Using PBE in CP2K, I calculate the Debye temperature of one candidate at a time until one of 14 crystals of space group Cmmm reaches 269.11 K, within 10.00 K. From earlier calculations I already know the volume per atom of each candidate:

\begin{tabular}{lr}
\hline
candidate & volume per atom (Å³) \\
\hline
W2MoO9 & 15.2 \\
BaCa2Ti3O9 & 12.2 \\
NbW & 17.0 \\
ZrGeO4 & 11.6 \\
LuTaO4 & 13.0 \\
TiMo & 16.0 \\
TaW & 16.9 \\
SiGeO4 & 8.9 \\
ReW & 15.5 \\
HfSnO4 & 12.7 \\
ZrHfO4 & 12.8 \\
HfNbO4 & 12.3 \\
HfGeO4 & 11.2 \\
HfTiCo4Ge4 & 14.4 \\
\hline
\end{tabular}

Among crystals of space group Cmmm, a larger volume per atom mostly goes with a lower Debye temperature, as earlier results show. This tells me which candidate to try.

1. I begin the search with SiGeO4 and obtain a Debye temperature of 874.96 K.
2. Too high, so the next candidate should have a larger volume per atom. I pick TaW, with 16.9 Å³, which gives 270.50 K.

This crystal meets the requirement, so no further candidates need to be checked.